The aim is to find, among 11 crystals of four elements, one with an effective electron mass of 0.37 mₑ to within 0.03 mₑ. Candidates are calculated one after another using PBEsol in ABINIT 10.8.3.

For each candidate, the minimum direct gap is known from earlier calculations and is given here.

| candidate | structure | minimum direct gap (eV) |
|---|---|---|
| CdMoSiO6 | P312 | 2.14 |
| ScInAg2O4 | P-3m1 | 1.52 |
| K3Mo2ClO7 | P6_3/mmc | 3.32 |
| AlGaCu2O4 | P-3m1 | 2.09 |
| Ca2TiSnO6 | P4/mmm | 2.45 |
| ScAl2InN4 | P4mm | 0.74 |
| MgScGaO4 | Imma | 3.40 |
| RbNaH2O2 | Pm | 2.60 |
| AlGaIn3P5 | Imm2 | 1.07 |
| ZrHfGe2O8 | I-4 | 4.17 |
| RbScHf2O6 | P4/mmm | 1.80 |

Guided by earlier results for crystals of four elements, in which a larger minimum direct gap mostly came with a larger effective electron mass, the search picks its candidates accordingly.

The first candidate is RbScHf2O6, with a calculated effective electron mass of 0.74 mₑ. Because the last result is too high, ScInAg2O4 is chosen next for its smaller minimum direct gap, 1.52 eV. It yields 0.38 mₑ. This crystal is therefore the one sought, and the search ends.